Calculations with PET-OMat-S (UPET 0.3.1) were run on one candidate after the other to find which of 12 crystals of space group Imm2 has a transverse speed of sound of 1.99 km/s, with a tolerance of 0.08 km/s.

Listed below is the volume per atom for each candidate, as known from earlier calculations.

```
candidate     volume per atom (Å³)
Ge9Pb                         25.7
V2CrRh5                       13.6
TiTaAl8Co2                    14.6
LaNdAl2Si2                    22.3
AlIn4Sb4As                    33.8
Mg4CdSe4S                     26.8
HfTi2Nb2C2N3                  10.9
AlGa2AsP2                     21.7
Hf2SiPbO8                     11.9
CrOsW2O12                     13.9
MgZnCd2Se4                    27.5
In2BSb3                       29.4
```

In earlier results for crystals of space group Imm2, a larger volume per atom usually came with a lower transverse speed of sound. Candidates were selected with this in mind. The search opens with AlGa2AsP2, whose transverse speed of sound comes out at 3.42 km/s. Too high. A crystal with a larger volume per atom is chosen, AlIn4Sb4As (33.8 Å³), and gives 2.01 km/s. This crystal is therefore the one sought, and the search ends here.